Which of 9 crystals that contain gallium has a band gap of 0.320 eV, within 0.060 eV? The band gap is calculated for one candidate at a time, with revPBE+D3(BJ) in CP2K 2026.2. The structures used here come from an earlier relaxation with PBEsol. Each candidate is listed here with its mean atomic mass, which needs no new calculation.

| candidate | mean atomic mass (u) |
|---|---|
| InGaZnO4 (R3m) | 45 |
| Al3GaInSb5 (Imm2) | 87 |
| LiGaTeS (R3m) | 59 |
| GaInSb2 (P-4m2) | 107 |
| AlGa2In2As5 (R3m) | 77 |
| AlGa3O6 (Cm) | 33 |
| KGaTeS (R3m) | 67 |
| GaAgO2 (R3m) | 52 |
| NaGaTeS (R3m) | 63 |

Earlier results indicate that, for crystals that contain gallium, the band gap is mostly smaller where the mean atomic mass is higher. The choice of candidates follows this pattern.

Calculating AlGa2In2As5 first gives a band gap of 0.000 eV. Since the value is too low, we turn to NaGaTeS, with a lower mean atomic mass of 63 u. The result is 0.997 eV. Next comes KGaTeS, whose mean atomic mass of 67 u is closest to the linear estimate of 73 u. Its result is 0.784 eV. The search ends here without a match. From the results so far and the rule that guided the search, the wanted crystal should have a mean atomic mass between 67 u and 77 u, but none of the untried candidates falls in that range. The closest result came from AlGa2In2As5, at 0.000 eV.